For AlCo2Bi (P2_1), we look for the strain along [010] under uniaxial stress at which the volume per atom equals 14.676 Å³ within a tolerance of 0.004 Å³. The answer is found by running PET-MAD-S 1.6 calculations in UPET 0.3.1 at several settings. The settings available for runs are -1, -0.5, 0, +0.5 and +1 %, and each run uses exactly one of them.

The initial run is made at 0 % and gives 14.713 Å³. The result up to here was too high. Given that stretching a crystal usually gives it more volume, the appropriate next setting was −1 %, and it gave 14.676 Å³. The result falls within the tolerance around the target 14.676 Å³, which ended the search after two runs.